Target band gap for HfSeS (single layer): scan of share of Se replaced by Te

Sought: the share of Se replaced by Te at which HfSeS (single layer) has a band gap of 0.70 eV, within 0.05 eV. Calculations with r2SCAN in GPAW. The available settings are limited to 0, 25, 50 and 100 %.

At 50 % the value is 0.36 eV. The value is too low, and the direction is not yet known. A second run at 100 % gives 0.00 eV. The last two runs, joined by a straight line, put the target near 3 %. At 0 %, the closest setting available: 1.06 eV. A straight line through the last two results points to about 34 %. The nearest setting, 25 %, gives 0.69 eV. That matches 0.70 eV within tolerance, and the search stops here, after four runs.